Finding the share of N replaced by P that gives YAl3N4 (Cm) the formation energy we want

Here we're looking for the share of N replaced by P that gives YAl3N4 (Cm) a formation energy of −0.878 eV/atom, within 0.010 eV/atom. The calculations are done with PBE in VASP. We can only run it at 0, 25, 50, 75 and 100 %, so those are the settings to pick from.

First try: 25 %, which gives −1.148 eV/atom.

We're under the target. To see which way things go, we try 75 %, and that gives −0.876 eV/atom.

That lands inside the tolerance around the target of −0.878 eV/atom, so we stop.

Between the runs, exactly −0.878 eV/atom would fall at approximately 74.6 %, by interpolation.